# The biaxial strain in the (001) plane required for a chosen density in TiSnS4 (Pc)

The task is to find the biaxial strain in the (001) plane that puts the density of TiSnS4 (Pc) at 4.300 g/cm³, with a tolerance of 0.009 g/cm³. We calculate with LDA, using CP2K 2026.2. The available settings are -1.2, 0, +1.2 and +2.4 %. There are no runs at any other setting.

At 0 %, the result is 4.417 g/cm³.

We know that stretching a crystal usually lowers its density. With the current value too high, that points to +2.4 %, and the run there gives 4.303 g/cm³. Inside the tolerance. The search finishes after two runs.